At which strain along [100] under uniaxial stress does the minimum direct gap of BiI (C2/m) come to 0.56 eV, within 0.01 eV? This is answered with calculations in GPAW, using LDA. Before these calculations, the structures were relaxed with another method. That method was PBE+D3(BJ). The available settings are limited to 0, +1, +2 and +3 %.

The first setting tried is 0 %. The calculation gives 0.44 eV. The first run was made at a setting at one end of the range, and its value was too low, so only settings on one side remain. The next run therefore uses +2 %, which gives 0.52 eV. A straight line through the last two runs reaches the target at about +3.0 %. The nearest available setting is +3 %. It gives 0.56 eV. The result lies within the tolerance. The search took three runs in total.